**Which thickness of a film with (100) faces gives the wanted minimum direct gap for PbO2 (rutile)**

I looked for the thickness of a film with (100) faces at which PbO2 (rutile) has a minimum direct gap of 0.999 eV, within 0.040 eV. The runs used N12 in VASP. Keep in mind that the settings are limited to 5, 7.5, 10 and 12.5 Å.

First I tried 12.5 Å. The result was 0.250 eV.

My first run was at an end of the range. The value came out too low. That leaves settings on one side only, so I moved to 7.5 Å. It gives 0.694 eV.

Right direction, not far enough. I moved on to 5 Å, and got 0.989 eV.

This lies within the tolerance of the target. The search took three runs.

This table sums up the runs above, in order.

| thickness (Å) | minimum direct gap (eV) |
|---|---|
| 12.5 | 0.250 |
| 7.5 | 0.694 |
| 5 | 0.989 |